The aim is to identify which of 15 crystals of space group R32 has a band gap of 1.1 eV, within 0.2 eV. The band gap is calculated for one candidate at a time, using LDA in SIESTA. The geometries were taken from an earlier relaxation carried out with PBE. For all candidates, the mean atomic mass is available in advance. The values are as follows.

```
candidate,mean atomic mass (u)
CaZrFe2O6,34
ZnSiO3,28
KBe2BCl2O3,21
KBe2BO3F2,17
MgSiO3,20
LiTiC2O6,17
Ta3Nb3P2C4,78
LiCrC2O6,18
Mg5Au,53
SrGeO3,42
VInO3,43
ScGaO3,33
KBe2BH2O3,13
LiFeC2O6,18
Ta3Nb3P5C,82
```

The selection of candidates is guided by earlier results for crystals of space group R32, in which a higher mean atomic mass mostly goes with a smaller band gap.

The first candidate is KBe2BCl2O3, whose band gap comes out as 5.3 eV. The target has been exceeded, which calls for a higher mean atomic mass. The next candidate is Ta3Nb3P2C4, with 78 u, and the result is 0.0 eV. Being below the target, this result points to a crystal with a lower mean atomic mass. VInO3, whose mean atomic mass is 43 u, gives 0.0 eV. The value lies below the target. The search therefore moves to ScGaO3, whose mean atomic mass of 33 u is lower, and obtains 3.5 eV. From the last two results, a linear estimate indicates a mean atomic mass of approximately 40 u. The next candidate is therefore SrGeO3 (42 u), with the result 1.1 eV. This is the crystal that was sought, and the search concludes here.